# Search for a target work function among films with (010) faces that contain molybdenum

The search looks among 12 films with (010) faces that contain molybdenum for one with a work function of 4.667 eV, within 0.040 eV. Candidates are calculated one by one with PBE in Quantum ESPRESSO. The following values of mean nearest-neighbour distance come from earlier calculations on the candidates.

| candidate | crystal structure | film | mean nearest-neighbour distance (Å) |
|---|---|---|---|
| NbMo(010) | Cmmm | 18.4 Å | 2.757 |
| W2MoSi5Ge(010) | Cm | 6.9 Å | 2.551 |
| TaWMo(010) | Fmm2 | 11.5 Å | 2.732 |
| W5Mo(010) | Cmmm | 9.0 Å | 2.691 |
| HfMoP2(010) | Imm2 | 5.1 Å | 2.447 |
| MoP2(010) | Cmc2_1 | 22.5 Å | 2.280 |
| TiMo(010) | Cmmm | 11.7 Å | 2.677 |
| WMo3N2(010) | Imm2 | 6.4 Å | 2.081 |
| TaNbMo2(010) | – | 9 Å, Nb at the surface | 2.732 |
| TiCu2Mo(010) | Pmn2_1 | 9.6 Å | 2.540 |
| ZrHf2MoC4(010) | C2/m | 8.1 Å | 2.151 |
| WMoSi4(010) | Pmmn | 7.9 Å | 2.546 |

Among films with (010) faces that contain molybdenum, a larger mean nearest-neighbour distance has mostly gone with a larger work function in earlier results. The search uses this to pick the next candidate. A first calculation for HfMoP2(010) yields 4.344 eV. Too low, so the search moves to a larger mean nearest-neighbour distance. TiMo(010), with 2.677 Å, gives 4.582 eV. The target lies above this value, so TaWMo(010), at a larger mean nearest-neighbour distance of 2.732 Å, is calculated next: 4.653 eV. The search ends with this crystal, which meets the target of 4.667 eV after three runs.